The search concerned 10 crystals of space group Amm2. An effective electron mass of 0.323 mₑ, with a tolerance of 0.020 mₑ, was to be found, and the candidates were calculated one at a time at the PBEsol level with VASP 6.6.1.

From earlier calculations, the following values of band gap are available for the candidates.

| candidate | band gap (eV) |
|---|---|
| Ag5PS4Cl2 | 1.4 |
| Ba2Na3SrP3 | 1.0 |
| SnPbSb2Cl2O4 | 1.6 |
| Cs2Y2Hg2Se5S | 1.4 |
| AlGa3As3P | 0.9 |
| Hf4ZnCdO10 | 3.6 |
| Li8SnPbO8 | 1.9 |
| Na2AlGaF8 | 5.6 |
| Zn3CdTe4 | 0.9 |
| AlGa2BN4 | 2.5 |

The selection is guided by earlier results for crystals of space group Amm2, in which a larger band gap mostly went with a larger effective electron mass.

The search was started with Na2AlGaF8. Its effective electron mass was found to be 0.612 mₑ. A result above the target was obtained, so Hf4ZnCdO10 was selected, having a smaller band gap of 3.6 eV. The calculation gave 0.493 mₑ. Since the last result was too high, a candidate with a smaller band gap was taken. For AlGa2BN4 (2.5 eV), 0.432 mₑ was obtained. The value exceeds the target. Accordingly, SnPbSb2Cl2O4, whose band gap is smaller at 1.6 eV, was calculated next and yielded 0.326 mₑ. This crystal meets the tolerance and is recorded as the result of the search, which required four runs.